## Biaxial strain in the (001) plane needed for a chosen volume per atom in La2Bi (I4/mmm)

The aim here is to find the biaxial strain in the (001) plane at which La2Bi (I4/mmm) has a volume per atom of 35.10 Å³, to within 0.05 Å³. The runs were done with MACE-MPA-0 in MACE. Bear in mind that we can only look at 0, +0.75, +1.5 and +2.25 %, since those are the settings for which runs can be done here.

The first run, at 0 %, gives 34.42 Å³.

The value so far is too low. Since stretching a crystal usually gives it more volume, the next setting to try is +1.5 %, which gives 35.09 Å³.

That is close enough to the target of 35.10 Å³, and the search ends.